Which of the crystals of space group R3m has the refractive index we want?

I look among 11 crystals of space group R3m for one with a refractive index of 2.33, within 0.04. Each candidate is calculated separately with PBEsol in the unnamed code. The table below lists the band gap of each candidate, taken from earlier calculations.

| candidate | band gap (eV) |
|---|---|
| AlSbO3 | 2.953 |
| ScSbO3 | 3.289 |
| Sr2ClF3 | 5.895 |
| Ca2ClF3 | 5.957 |
| KBrO3 | 3.628 |
| Zn3BeSeS3 | 2.354 |
| Ba2ClF3 | 5.945 |
| RbLuAsI | 1.929 |
| KClO3 | 5.001 |
| ZnAlPSe | 1.983 |
| RbKNb2O6 | 2.298 |

I choose the candidates using a trend from earlier results: among crystals of space group R3m, the refractive index is mostly lower where the band gap is larger. For ZnAlPSe, the first candidate, I get a refractive index of 2.79. The result is above the target. I therefore choose ScSbO3, with a larger band gap of 3.289 eV, and get 2.21. I draw a straight line through the last two points and read off a band gap of about 3.019 eV. Among those left, AlSbO3 (2.953 eV) is nearest, and I get 2.31. That fits 2.33 within the tolerance, and the search ends after three runs.